The aim is to identify the strain along [0001] under uniaxial stress for which the volume per atom of TiFeO3 (R3c) equals 10.466 Å³ to within 0.004 Å³. This is addressed by calculations with Quantum ESPRESSO at the PBE level. The set of settings for which runs are possible is limited to 0, +0.8, +1.6 and +2.4 %.

The initial run is performed at 0 % and gives 10.437 Å³. The last value was found to be too low. This points to the side of +0.8 %, because stretching a crystal usually gives it more volume, and a value of 10.466 Å³ was obtained with that setting. This is within the tolerance of the target, 10.466 Å³, and the search was ended after two runs.